Among 8 crystals that contain nickel, one is sought whose density is 6.4 g/cm³ within 0.2 g/cm³. Calculations with PBEsol in VASP are run on one candidate after another.

The mean atomic mass of each candidate is known in advance and listed here.

| candidate | mean atomic mass (u) |
|---|---|
| MnFe2Ni3 (Pmmm) | 57 |
| Co2NiCu4Ir (P4/mmm) | 78 |
| NiPdSi (P6_3/mmc) | 64 |
| Fe3Ni3Sn2 (P-6m2) | 73 |
| Ni3Cu3Si2 (Pmm2) | 53 |
| SrNi2O6 (P-31m) | 33 |
| Al4Ni3Ag (Cmmm) | 49 |
| CoNiRu2Si8 (R3m) | 45 |

The choice is guided by earlier results for crystals that contain nickel. There, crystals with a higher mean atomic mass mostly had a higher density. For Ni3Cu3Si2, the first candidate, the calculation gives 8.0 g/cm³. That is above the target. A crystal with a lower mean atomic mass should help, so CoNiRu2Si8 (45 u) is next, giving 5.5 g/cm³. Drawing a straight line through the last two results, the target should lie near a mean atomic mass of 48 u. The closest remaining candidate is Al4Ni3Ag (49 u), which gave 6.4 g/cm³. This is the one. No further candidates are needed.